This study searches among 14 crystals of space group Cm that contain sulfur for one with a formation energy of -0.440 eV/atom, to within 0.040 eV/atom, calculating candidates one by one with PBEsol in VASP 6.6.1. The mean atomic mass is already known for each candidate and is listed in the following table.

| candidate | mean atomic mass (u) |
|---|---|
| Mg2SeS | 39.91 |
| Ag2HgSiTe3S | 107.41 |
| Zn3Cd3Te2Se3S | 88.13 |
| GaAgHg2Se3S | 105.97 |
| Zn3CdTeSeS2 | 72.41 |
| CdHgS2 | 94.28 |
| Bi2Sb2Te3S3 | 114.05 |
| ZnPb4SeS4 | 110.14 |
| Zn3Cd5Te2Se2S4 | 81.22 |
| Cd8Te6SeS | 110.99 |
| MgZn3Hg2S6 | 67.83 |
| MgCd4HgSe4S2 | 87.88 |
| TiSeS | 52.97 |
| TiSn3Te3SeS4 | 82.83 |

In earlier results for crystals of space group Cm that contain sulfur, candidates with a higher mean atomic mass have mostly had a higher formation energy. This is used here to narrow the choice.

We begin with Zn3CdTeSeS2, for which the calculation gives -0.579 eV/atom. The result lies below the target, so the next choice is Zn3Cd5Te2Se2S4, with a higher mean atomic mass of 81.22 u. This gives -0.547 eV/atom. A straight line through the last two results puts the target at a mean atomic mass of about 110.68 u. Of the candidates left, Cd8Te6SeS (110.99 u) comes nearest, and it gave -0.412 eV/atom. This is the crystal the search was looking for, so no further candidates need to be checked.